**Si14GeSn (P-42m): volume per atom as a function of strain along [001] under uniaxial stress**

The question addressed was at what strain along [001] under uniaxial stress the volume per atom of Si14GeSn (P-42m) would be 21.224 Å³, with a tolerance of 0.020 Å³. It was answered by a series of PBEsol calculations in VASP. Only the settings 0, +1.5, +3 and +4.5 % were accessible to the calculations.

The first run, at 0 %, gave 20.955 Å³. The current value was too low, and because stretching a crystal usually gives it more volume, the search turned to the side this implied. At +1.5 % the result was 21.090 Å³. Drawing a straight line through the two most recent results gave an estimate of about +3.0 %. At +3 %, the nearest setting available, the value was 21.233 Å³. This met the target of 21.224 Å³ within the tolerance, and no further runs were made.